I am looking for the biaxial strain in the (010) plane at which the mean nearest-neighbour distance of Ti3Mo5CN7 (Cm) comes to 2.1644 Å (within 0.0020 Å), using PET-OMAD-S in UPET. For this question I am limited to the settings 0, +1.2, +2.4 and +3.6 %, and I cannot place runs between them.

My first calculation was at 0 %. The result is 2.1303 Å. The value so far was too low. Since stretching a crystal usually moves its atoms apart, I moved to +1.2 %, on the side this points to, and obtained 2.1419 Å. Drawing a straight line through the last two results, I estimate the target at roughly +3.5 %. I ran the closest available setting, +3.6 %, and got 2.1631 Å. That is close enough to the target of 2.1644 Å, and the search ends here.

The runs described in this report are summarised below in the order they were made.

| strain (%) | mean nearest-neighbour distance (Å) |
|---|---|
| 0 | 2.1303 |
| 1.2 | 2.1419 |
| 3.6 | 2.1631 |